The change in volume per atom of C (R-3m) as a function of pressure, with a search for a target value

Using rev-vdW-DF2 in VASP 6.6.1, I searched for the pressure that gives C (R-3m) a change in volume per atom of −6.9 %, within 0.3 %. Only the settings 1, 2, 3 and 4 GPa can be calculated here.

I start at 1 GPa, which gives −2.5 %. At the extreme setting used first, the computed value is too high. The remaining settings lie on a single side, and 2 GPa is taken next. It gives −4.4 %. Drawing a straight line through the last two results, I expect the target at about 3.3 GPa. At 3 GPa, the nearest setting, I get −6.0 %. The last two runs, joined by a straight line, point to about 3.6 GPa. I take 4 GPa as the nearest setting and obtain −7.4 %. Between 3 GPa and 4 GPa there is no further setting to try, and the target of −6.9 % lies between their results. Neither result is within the tolerance, so I report the closer one, 4 GPa, with −7.4 %. Linear interpolation suggests the target would be reached at about 3.6 GPa.